### Search over pressure for a target lattice parameter c in CsPbI2Cl (Pmmm)

We search for the pressure at which the lattice parameter c of CsPbI2Cl (Pmmm) reaches 8.31 Å within 0.01 Å, using PBE calculations in VASP. The available settings are limited to 0, 1, 2, 3 and 4 GPa.

A first run at 0 GPa gives a value of 8.58 Å. So far the result is too high. From physics, pressure usually shortens the lattice parameters. This points to 1 GPa, and the run gives 8.43 Å. The last two runs define a straight line that meets the target at about 1.8 GPa. We therefore calculate at 2 GPa, the nearest option, which gives 8.34 Å. The value moves toward the target but does not reach it. We go further, to 3 GPa, and obtain 8.27 Å. The target of 8.31 Å falls between the results of the adjacent settings 2 GPa and 3 GPa. Both miss the tolerance, so the search finds no suitable setting. The best of the two is 2 GPa, which gives 8.34 Å, and a straight line between the results meets the target at about 2.4 GPa.